For SbSBr (Pnma), the biaxial strain in the (010) plane that gives a band gap of 1.671 eV, within 0.010 eV, is sought with PBE+D3(BJ) calculations in GPAW 26.7.0. Runs can be made at -2, -1, 0, +1 and +2 % and at no other settings.

Run one: 0 %, with 1.625 eV. This is below the target. To find the direction, a second run follows at +1 %, giving 1.673 eV. The result lies within tolerance, and the search is complete after two runs.